# Locating the biaxial strain in the (0001) plane at which GaAlN2 (R3m) attains a given strain normal to the plane

Using PET-MAD-S 1.6 in UPET 0.3.1, we determined the biaxial strain in the (0001) plane required for the strain normal to the plane of GaAlN2 (R3m) to equal 0.25 % within 0.06 %. Runs are available at -1.6, -0.8, +0.8 and +1.6 % and at no other settings.

An initial calculation at +0.8 % returned −0.29 %. The current result was too low, and given that a crystal that is stretched in a plane usually gets thinner across it, the appropriate next setting was −0.8 %. This run returned 0.29 %. The result is within the tolerance, and no further runs were needed. In total the search took two runs.